## Selecting from crystals of space group Cm that contain phosphorus by maximum zone-centre phonon frequency without LO shift

We look among 11 crystals of space group Cm that contain phosphorus for one with a maximum zone-centre phonon frequency without LO shift of 375.7 cm⁻¹, within 30.0 cm⁻¹. The candidates are calculated one after the other with PET-OMat-S, using UPET 0.3.1. The table below gives the mean atomic mass of each candidate, which is known in advance.

```
candidate      mean atomic mass (u)
Al2B2PN3                       18.6
AlIn4SbAs5P                    84.5
TaNb5As3P3                     80.3
In8SbP7                        78.6
Al5In3P8                       45.4
Al2B3P2N3                      19.0
In5As3P2                       86.1
Al2PN                          24.7
Al5BP6                         27.6
Al5In3Sb4P2N2                  66.0
In5Sb2As2P                     99.8
```

Among crystals of space group Cm that contain phosphorus, a higher mean atomic mass has mostly gone together with a lower maximum zone-centre phonon frequency without LO shift in earlier results, and this is used to choose among the candidates.

For the first candidate, Al5In3Sb4P2N2, the maximum zone-centre phonon frequency without LO shift comes out at 566.9 cm⁻¹. The result is above the target. We therefore move to a higher mean atomic mass and take AlIn4SbAs5P (84.5 u), which gives 326.4 cm⁻¹. Assuming a straight line through the last two results gives an estimated mean atomic mass of 80.7 u. Of the candidates still open, TaNb5As3P3, with 80.3 u, is closest. It gives 384.1 cm⁻¹. This crystal is therefore the one we were looking for, and no further candidates need checking.